Matching a wanted band gap within a set of crystals of space group R3 that contain oxygen

This search looks among 8 crystals of space group R3 that contain oxygen for one with a band gap of 4.29 eV, within 0.10 eV. Candidates are calculated one by one with PBE+U in VASP. Earlier calculations report the volume per atom for all candidates. The values are collected in the following table.

```
candidate  volume per atom (Å³)
CoSbO3                   12.248
Mg2TiSiO6                 9.835
Mg2SiSnO6                10.287
Mg2SiGeO6                 9.591
Mg2ZrSiO6                10.233
Zn2SiSnO6                10.340
NiSbO3                   11.961
HfZn2SiO6                10.254
```

Earlier results for crystals of space group R3 that contain oxygen show a trend. Those with a larger volume per atom mostly have a smaller band gap. We use this to guide the choice.

The first candidate is CoSbO3. Its band gap comes out at 0.00 eV. The value falls short of the target. Mg2TiSiO6, whose volume per atom is smaller at 9.835 Å³, is calculated next. It gives 3.58 eV. This is too low, so the next candidate has a smaller volume per atom: Mg2SiGeO6, with 9.591 Å³. It gives 4.30 eV. The result is close enough to the target of 4.29 eV. This crystal is the answer, found after three runs.